The aim of this search is the biaxial strain in the (001) plane that brings the density of CaF2 (fluorite) to 3.184 g/cm³ within 0.010 g/cm³. All runs use rev-vdW-DF2 in CP2K. I can only run calculations at the following settings: -2.4, -1.2, 0, +1.2 and +2.4 %.

I started at 0 %, which gives 3.148 g/cm³.

The value so far was too low. Since stretching a crystal usually lowers its density, I moved to -1.2 %, on the side this points to, and obtained 3.204 g/cm³.

I found no setting that works. The target of 3.184 g/cm³ falls between the results for -1.2 % and 0 %, and there is no available setting between these two. Both results miss the tolerance. The closest is -1.2 %, at 3.204 g/cm³. Interpolating linearly, I estimate that the target would be reached at about -0.8 %.